**Finding the biaxial strain in the (0001) plane at which SiC (P3m1) reaches a target volume per atom**

The volume per atom of SiC (P3m1) depends on the biaxial strain in the (0001) plane. Using PBEsol in the unnamed code, we search for the setting that brings it to 10.81 Å³, within 0.04 Å³. Only the settings -2.4, -1.2, 0, +1.2 and +2.4 % can be used in the calculations.

The first run, at -2.4 %, gives 9.90 Å³. Because the current value is too low and stretching a crystal usually gives it more volume, the setting is moved accordingly. The run at 0 % gives 10.33 Å³. A linear estimate from the last two runs places the target near +2.7 %. We therefore run at +2.4 %, the closest setting available, and obtain 10.78 Å³. This agrees with the target of 10.81 Å³ within the tolerance, which concludes the search after three runs.